# Band gap of Mo2Te3Se (P3m1) as a function of biaxial strain in the (0001) plane

Target: a band gap of 0.677 eV ± 0.020 eV for Mo2Te3Se (P3m1). Setting varied: biaxial strain in the (0001) plane. Method: TASK in GPAW. Lattice parameters and atomic positions were fixed at the values from a rev-vdW-DF2 relaxation. Runs are available only at -1, -0.5, 0, +0.5 and +1 %.

Run 1 at 0 %: 0.754 eV. This is too high, and one run does not show which way to go, so a second run is made at +1 %. It gives 0.583 eV. A linear estimate from the last two runs puts the target near +0.45 %. The closest setting available is +0.5 %, and it yields 0.670 eV. The search is complete after three runs, since this value is within the tolerance.

The runs described above are summarized below in chronological order.

```
strain (%)  band gap (eV)
0                   0.754
1                   0.583
0.5                 0.670
```